For WGe2 (I4/mmm), we look for the pressure that brings the lattice parameter c to 8.182 Å, within 0.003 Å. Each setting is calculated with r2SCAN, using GPAW. Possible runs are restricted to the settings 0, 1.5, 3 and 4.5 GPa.

Starting at 1.5 GPa, the value comes out as 8.160 Å. Current value: too low. Because pressure usually shortens the lattice parameters, the search moves toward 0 GPa. Result: 8.180 Å. Since this lies within the tolerance, the setting is accepted and the search ends.